For PaRbF6 (Cmme), the aim is to find the pressure at which the volume per atom becomes 19.2 Å³, within 0.2 Å³. This was done with rVV10, using the unnamed code. I should say that runs are possible at 0, 2.5, 5 and 7.5 GPa and at nothing in between.

The first run was at 5 GPa, with a result of 15.7 Å³.

The value so far is too low. Since pressure lowers the volume per atom, the next setting belongs on the side that corrects this, so I tried 0 GPa, which gives 19.1 Å³.

That meets the target within the tolerance, so there was no need to go further. In all, the search used two runs.